**Control of the minimum direct gap of Zr2HfSnO8 (Amm2) by shear strain between [001] and [100]**

We determine, with PBEsol in VASP, the shear strain between [001] and [100] at which Zr2HfSnO8 (Amm2) attains a minimum direct gap of 3.034 eV to within 0.007 eV. Calculations are available only at 0, +2.25, +4.5 and +6.75 %.

A first calculation at +2.25 % yields 2.993 eV. A second point is needed, as the value is too low and its trend unknown. At +6.75 %, it is 3.085 eV. A straight line through the last two runs reaches the target at about +4.3 %. The nearest available setting, +4.5 %, gives 3.038 eV. This is within tolerance, and the search ends.